### Selection among crystals of space group Pmmm by maximum atomic spin moment

Among 11 crystals of space group Pmmm, we seek a crystal whose maximum atomic spin moment equals 2.7 μB to within 0.1 μB. Candidates are calculated one after the other with PBE, using VASP. Values of the mean nearest-neighbour distance are available for every candidate from prior calculations. They are given in the table.

| candidate | mean nearest-neighbour distance (Å) |
|---|---|
| Mn2HgGe | 2.688 |
| LiScMn2O4 | 2.000 |
| FeNiPtRe | 2.588 |
| Fe2Co3Pt3 | 2.594 |
| Ti2NbVS8 | 2.371 |
| Ti2NbVSe8 | 2.501 |
| Fe4Co2AgAu | 2.478 |
| Mn2Fe3Ni7 | 2.503 |
| MnFeNiCu | 2.541 |
| TaV3O8 | 1.972 |
| Ti2NbVO8 | 1.981 |

Within crystals of space group Pmmm, those with a larger mean nearest-neighbour distance have in earlier results mostly shown a larger maximum atomic spin moment. The next candidate is chosen with this in mind.

The first calculation, for Fe2Co3Pt3, yields a maximum atomic spin moment of 3.0 μB. The value lies above the target. Choosing a smaller mean nearest-neighbour distance, the next candidate is Mn2Fe3Ni7 at 2.503 Å, giving 3.2 μB. Contrary to expectation, the calculation for Mn2Fe3Ni7 moves the result away from the target. The mean nearest-neighbour distance is therefore not decisive by itself. The search is continued. Being above the target, the result points to a crystal with a smaller mean nearest-neighbour distance. For Ti2NbVS8, with 2.371 Å, the calculation gives 1.0 μB. A linear estimate from the last two results puts the target near a mean nearest-neighbour distance of 2.473 Å. The closest remaining candidate is Fe4Co2AgAu, with 2.478 Å, which yields 2.7 μB. The crystal thus meets the target of 2.7 μB, and no further candidate is examined.